Using PBE in CP2K 2026.2, I vary the biaxial strain in its plane until the mean nearest-neighbour distance of W2Se3S (single layer) is 2.4975 Å to within 0.0020 Å. I can only run the calculations at 0, +1.2, +2.4 and +4.8 %.

First setting tried: +4.8 %. Result: 2.5167 Å. So far the result is too high. I know that stretching a crystal usually moves its atoms apart, so the next setting to try was +2.4 %. It gave 2.4983 Å. This is within tolerance, so the search ends after two runs.